In this example we search 11 films with (010) faces for one with an ionisation energy of 8.807 eV, within 0.100 eV. Each candidate's ionisation energy is calculated in turn with PBE0@PBE in GPAW. Note for beginners: the structures were not relaxed with the same method. That step was done beforehand with PBEsol. Before we begin, it helps to look at the band gap of each candidate, known from earlier calculations.

```
candidate        crystal structure             film  band gap (eV)
GaIn2As2P(010)                  Cm            6.2 Å          1.703
Ta2O5(010)                    Cmmm            6.5 Å          4.455
Si2N2O(010)                 Cmc2_1           11.0 Å          5.372
Hf3SiO8(010)                  Cmmm            9.9 Å          4.776
SiGe(010)                       Cm  7.9 Å, H-capped          2.490
Si2Ge(010)                    C2/m  7.8 Å, H-capped          2.536
ZrO2(010)                     Pnma            3.4 Å          7.111
AlGaIn3As5(010)                 Cm            4.2 Å          2.893
Ga2Se3(010)                     Cc            5.8 Å          2.994
AlGaB2N4(010)                   Cm            4.2 Å          3.502
LiGaS2(010)                 Pna2_1            7.9 Å          4.789
```

Earlier results for films with (010) faces show that those with a larger band gap mostly have a higher ionisation energy. We use this to guide our choice.

The first candidate is Si2N2O(010). Its ionisation energy comes out as 7.917 eV.

That is too low, so we pick a crystal with a larger band gap: ZrO2(010), whose band gap is 7.111 eV. It gives 8.765 eV.

That falls within the tolerance, so the search among the crystals is complete.